The task is to find which of 10 crystals that contain bismuth has a formation energy of -2.732 eV/atom, within 0.090 eV/atom. The formation energy is calculated for one candidate at a time, with r2SCAN in VASP 6.6.1.

We begin from the volumes per atom obtained in earlier calculations, shown for each candidate in the table that follows.

| candidate | structure | volume per atom (Å³) |
|---|---|---|
| Sr2FeBiO6 | P4/mmm | 13.597 |
| InBiSb | P6_3/mmc | 29.645 |
| Ca8Bi3AsO2 | Amm2 | 25.778 |
| Li6BiSb | R-3m | 18.017 |
| ThBi | CsCl type | 30.570 |
| NbBiTe4 | Imma | 34.657 |
| BiSbTe2Se | Imm2 | 31.213 |
| In2BiN | P4/nmm | 21.950 |
| AuBiSe2 | R-3m | 24.263 |
| Sr2NbBiO6 | I4/m | 14.817 |

For crystals that contain bismuth, earlier results indicate that the volume per atom and the formation energy mostly rise together, with a larger volume per atom going with a higher formation energy. We let this guide the search.

1. ThBi is calculated first, and its formation energy is -0.645 eV/atom.
2. The value is too high. A smaller volume per atom should help, so we take Sr2NbBiO6, whose volume per atom is 14.817 Å³, and obtain -2.706 eV/atom.

This crystal satisfies the target of -2.732 eV/atom, which ends the search.